# Searching crystals that contain hafnium for a chosen mean nearest-neighbour distance

Which of 16 crystals that contain hafnium has a mean nearest-neighbour distance of 2.614 Å, within 0.030 Å? To find out, we calculate the mean nearest-neighbour distance with PBE in VASP 6.6.1, one candidate at a time. To guide the search, the mean atomic mass of each candidate is listed below:

```
candidate       structure  mean atomic mass (u)
Hf4CN                Cmmm                 123.3
ZrHfCN              P-6m2                  73.9
HfSi2SnO8            Pmmm                  40.1
Zr3HfSe8               P1                  90.3
BaHfSb2S2            P4mm                 103.9
HfSi3O8                P2                  32.6
BaSrZrHfO6          F-43m                  59.1
HfTaC2             P6_3mc                  95.9
HfNbCo4Mo2Si4          Pm                  67.6
HfAs            rock salt                 126.7
Li2HfCoP2           P-4m2                  52.2
HfSnS4         I2_12_12_1                  70.9
HfNiSi4              R-3m                  58.3
BaHfTi2O6          P4/mmm                  50.8
Hf2TiMoSi4           Pmmm                  76.6
HfSiC2             P6_3mc                  57.6
```

For crystals that contain hafnium, earlier results show that mean atomic mass and mean nearest-neighbour distance tend to rise together: a higher mean atomic mass mostly means a larger mean nearest-neighbour distance. We use this to pick the next candidate.

The first candidate is ZrHfCN, with a mean nearest-neighbour distance of 2.288 Å. The result is below the target, so we turn to a crystal with a higher mean atomic mass, namely BaHfSb2S2 (103.9 u), which gives 2.805 Å. A linear estimate from the last two results points to a mean atomic mass near 92.8 u. Of those still untested, Zr3HfSe8 is closest at 90.3 u, and it comes out at 2.667 Å. A straight line through the last two results puts the target at a mean atomic mass of about 85.1 u. Of the crystals left, Hf2TiMoSi4 comes closest, at 76.6 u, and it gives 2.608 Å. This crystal fits the target of 2.614 Å, and the search ends here.